Which of 12 crystals of two elements has a density of 9.7 g/cm³, within 0.3 g/cm³? To find out, we run PBE calculations in VASP 6.6.1, one candidate per run.

Already known for each candidate is its mean atomic mass, shown below.

| candidate | structure | mean atomic mass (u) |
|---|---|---|
| Sn5As3 | P-6m2 | 102.3 |
| Nb3B | Im-3m | 72.4 |
| Be2Cd | Immm | 43.5 |
| Li3H8 | P-6m2 | 2.6 |
| W3B | Fm-3m | 140.6 |
| ScTe2 | fluorite | 100.1 |
| ZrO | P6_3mc | 53.6 |
| Ti3Br | R3m | 55.9 |
| ZrH5 | P3m1 | 16.0 |
| TiTa | rock salt | 114.4 |
| Mg3C | Fm-3m | 21.2 |
| Ga5B | P6/mmm | 59.9 |

Because earlier results for crystals of two elements show a higher mean atomic mass mostly paired with a higher density, the mean atomic mass guides which candidate to try. The search opens with Li3H8, with a density of 0.3 g/cm³. The result lies below the target. The next candidate therefore has a higher mean atomic mass, namely ScTe2 at 100.1 u, and gives 5.5 g/cm³. This undershoots. The search turns to W3B, whose mean atomic mass is higher at 140.6 u. The result is 16.4 g/cm³. If the change between the last two results were linear, the target would sit at a mean atomic mass of about 115.7 u. Among those left, TiTa is closest at 114.4 u. It gives 9.8 g/cm³. So the search ends at TiTa, with 9.8 g/cm³, after four runs.